For GeSe (single layer) we ask which biaxial strain in its plane gives an electron affinity of 3.478 eV within 0.020 eV. The answer comes from a series of PBEsol calculations carried out in VASP 6.6.1. Only -3, -1.5, 0, +1.5 and +3 % can be chosen as settings for a run.

The first run, at 0 %, gives 3.440 eV. We are below the target and need a second point to find the direction. At +1.5 % the result is 3.539 eV. Between 0 % and +1.5 % there is no further setting to try, and neither of them comes within the tolerance of the target, even though 3.478 eV lies between their results. The closer one is 0 %, giving 3.440 eV. Drawing a straight line between the two results, the target is reached at about +0.6 %.